Among 14 crystals that contain mercury, we seek one whose entropy at 298 K is 43.39 J/(K·mol of atoms), to within 0.60 J/(K·mol of atoms). Each candidate is calculated in turn with PBEsol, using VASP. Earlier work has established the volume per atom of all candidates. The values are as follows.

```
candidate             volume per atom (Å³)
Hg2Ir (P4/mmm)                       21.15
ZnHgSe2 (R3m)                        25.57
CdHgTeSe (P3m1)                      31.46
Be3HgTe4 (P-43m)                     24.98
CdHg2S3 (I-4m2)                      25.28
Zn3HgSe4 (P-43m)                     23.92
CdHgS2 (Cm)                          25.16
Cd3HgS4 (P-43m)                      24.98
ZnHg2Te3 (P3m1)                      32.34
Hg4Te3Se (P-43m)                     33.17
Ga2HgTe4 (I-4)                       31.33
Mg3HgTe4 (P-43m)                     33.68
ZnCd2HgSe4 (P-4m2)                   26.87
LiHgP (half-Heusler)                 18.57
```

Among crystals that contain mercury, a larger volume per atom has mostly gone together with a higher entropy at 298 K in earlier results. We use this tendency to choose among the candidates. The search starts at Hg4Te3Se, whose calculated entropy at 298 K is 52.59 J/(K·mol of atoms). Since the value is too high, the next candidate should have a smaller volume per atom. We choose ZnHgSe2 (25.57 Å³), which gives 43.17 J/(K·mol of atoms). The result matches the target of 43.39 J/(K·mol of atoms) within the tolerance, so this is the crystal we were looking for.